The biaxial strain in its plane at which the minimum direct gap of W2Mo2Te4Se3S (single layer) reaches 1.196 eV, within 0.006 eV, is sought by calculations with PBE in GPAW. Before these calculations, the structures were relaxed with r2SCAN. Runs are restricted to 0, +0.5, +1 and +1.5 %.

A value of 1.283 eV results from the initial run at 0 %. The first run was made at one end of the available settings, and its value was too high. Only settings on one side remain, so +0.5 % was run next. It gave 1.239 eV.

The last two runs, joined by a straight line, point to about +0.99 %. The nearest setting that can be used is +1 %, where 1.195 eV is found. With this, 1.196 eV is reached within the tolerance, and no further setting is tried.